The aim was to find which of 8 films that contain gallium has a surface energy of 2.45 J/m², within 0.05 J/m². Candidates were calculated one after another using PET-OMat-S+D3(BJ) in UPET.

The following table reports, for each candidate, the mean nearest-neighbour distance obtained in earlier calculations.

```
candidate	crystal structure	film	mean nearest-neighbour distance (Å)
AlGa2SbAs2(100)	I-4m2	4.2 Å	2.46
GaAlN2(010)	Cm	4.8 Å	1.85
Ga6Sb2AsP3(100)	C2	12.3 Å	2.42
Ga3Fe(100)	P4_2/mnm	6.2 Å	2.43
NbGaC2(10-10)	P6_3mc	8.9 Å	1.96
GaInAsP(11-20)	R3m	4.1 Å	2.40
GaIn2SbAs2(010)	Imm2	12.9 Å	2.57
Ga2AsP(001)	C2/m	13.4 Å	2.40
```

Earlier results for films that contain gallium show that those with a larger mean nearest-neighbour distance mostly have a lower surface energy. This trend guides the choice of candidates.

The first calculation, for Ga3Fe(100), gave 1.84 J/m².

The last result fell short of the target. We therefore moved to a smaller mean nearest-neighbour distance and calculated Ga2AsP(001) (2.40 Å), obtaining 1.00 J/m².

The result for Ga2AsP(001) moved away from the target, against the rule of thumb. So the mean nearest-neighbour distance is not all that counts. To raise the result, the next candidate needed a smaller mean nearest-neighbour distance. GaAlN2(010), with 1.85 Å, gave 2.44 J/m².

It is therefore the crystal that was looked for. The search required three runs.